This section follows a search for the pressure that brings the lattice parameter a of SrCN2 (R-3m) to 3.95 Å, with a tolerance of 0.01 Å, based on TPSS runs in VASP. Runs are available at 0, 2, 4, 6 and 8 GPa and at no other settings, which means the setting in question can only be one of these.

The first run, at 0 GPa, gives 4.01 Å.

It is known that pressure usually shortens the lattice parameters. With the current value too high, this pointed the search toward 4 GPa, and the run there gave 3.90 Å.

A straight line through the last two runs reaches the target at about 2.2 GPa, so the nearest available setting, 2 GPa, is taken next and gives 3.95 Å.

This lies within the tolerance, so the search ends here after three runs.

The table below lists every run described above, in the order in which it was carried out.

| pressure (GPa) | a (Å) |
|---|---|
| 0 | 4.01 |
| 4 | 3.90 |
| 2 | 3.95 |